## Screening crystals of space group Imm2 that contain phosphorus by shear modulus

Among 12 crystals of space group Imm2 that contain phosphorus, I look for one with a shear modulus of 30.77 GPa, allowing 1.00 GPa either way. Each candidate is calculated separately with PET-OMat-S in UPET. For each candidate, the mean nearest-neighbour distance is known from earlier calculations and is given here.

\begin{tabular}{lr}
\hline
candidate & mean nearest-neighbour distance (Å) \\
\hline
Al5As2P3 & 2.403 \\
In5As2P3 & 2.599 \\
Al3AsP2 & 2.398 \\
Ga2InSbP2 & 2.474 \\
In3AsP2 & 2.595 \\
Ga3SbPN & 2.272 \\
Al4In4Bi4AsP3 & 2.581 \\
Al2GaIn2P5 & 2.419 \\
Al4In4Bi4As3P & 2.617 \\
Ga3BiSbP & 2.585 \\
Ga3AsP2 & 2.399 \\
Al2GaP3 & 2.383 \\
\hline
\end{tabular}

I choose the next candidate using a trend from earlier results: in crystals of space group Imm2 that contain phosphorus, a larger mean nearest-neighbour distance mostly comes with a lower shear modulus.

For In5As2P3, the first crystal I calculate, the result is 29.05 GPa. That is too low, so I turn to a crystal with a smaller mean nearest-neighbour distance: Al4In4Bi4AsP3, whose mean nearest-neighbour distance is 2.581 Å. It gives 19.27 GPa. For Al4In4Bi4AsP3 the result went against the rule of thumb and away from the target. This tells me that more than the mean nearest-neighbour distance matters, and I go on with the search. To bring the value up, I go to a crystal with a smaller mean nearest-neighbour distance: Ga2InSbP2 (2.474 Å). It gives 30.14 GPa. That matches the target of 30.77 GPa, and I stop after three runs.